At what biaxial strain in the (0001) plane does AlGa5N6 (P31m) get a band gap of 1.92 eV, within 0.02 eV? Calculations with PBEsol in Quantum ESPRESSO answer that. All calculations start from structures already relaxed with PBE. Keep in mind that calculations could only be done for -0.75, 0, +0.75 and +1.5 %.

The first run, at 0 %, gives 2.05 eV. That is too high, and one run doesn't show which way to go, so the second run is at -0.75 %. It gives 2.08 eV. Since the result got worse, the next try is on the opposite side, at +0.75 %, with 1.98 eV. Linearly, the last two runs point to about +1.65 %. I used +1.5 %, the nearest setting, and got 1.87 eV. Since +0.75 % and +1.5 % are adjacent settings and their results straddle 1.92 eV without either landing within tolerance, there is nothing more to try. The nearest is +1.5 %, giving 1.87 eV. Drawing a straight line between the two gives about +1.16 %.

All runs in one place, in the order they were done:

| strain (%) | band gap (eV) |
|---|---|
| 0 | 2.05 |
| -0.75 | 2.08 |
| 0.75 | 1.98 |
| 1.5 | 1.87 |